Among 15 crystals that contain indium, we want one with a formation energy of −1.439 eV/atom, give or take 0.070 eV/atom. The calculations use PBEsol in VASP 6.6.1 and treat one candidate per run. The following table gives the known mean atomic mass of each candidate.

```
candidate              mean atomic mass (u)
Al5In2Sb7 (I-4m2)                     86.92
ScTiInC (P-6m2)                       54.91
InCdPtPb (F-43m)                     157.38
Al3InNi4 (Im-3m)                      53.82
Y2Sc5InN8 (Pm)                        39.34
NbInS4 (R-3m)                         55.99
InCuPt (half-Heusler)                124.48
InCuSn2 (P-6m2)                      103.95
InAlSb2 (C222)                        96.33
AlGaIn4As6 (Cm)                       83.79
Ga4InSb5 (I-4)                       100.25
Nb6InSi (Pm-3)                        87.54
AlIn2Si3C3N3 (P31m)                   34.91
InPO4 (I4_1/amd)                      34.96
Sc3AlInN5 (Cm)                        34.67
```

Earlier results for crystals that contain indium show that those with a higher mean atomic mass mostly have a higher formation energy. This guides which candidate to try next.

Our first calculation, for InCuSn2, gives a formation energy of 0.022 eV/atom. That is too high, so the next candidate has a lower mean atomic mass: Sc3AlInN5, with 34.67 u. It gives −1.413 eV/atom. Its result is within the tolerance, so the search stops here with this crystal as the answer.